Finding the biaxial strain in the (001) plane that gives CoCu3Pt3 (Imm2) a chosen density

Here the biaxial strain in the (001) plane serves as the setting to be tuned. The goal is a density of 15.19 g/cm³ for CoCu3Pt3 (Imm2), within 0.02 g/cm³, as calculated with EAM in LAMMPS 22 Jul 2025. The calculations are available only at the following settings: 0, +0.75, +1.5 and +2.25 %.

The first run, at 0 %, gives 15.31 g/cm³. The last result was too high. The correction follows from the fact that stretching a crystal usually lowers its density. The next run was made at +0.75 %. This gave 15.18 g/cm³. With this result, the target of 15.19 g/cm³ is met within the tolerance. The search is complete.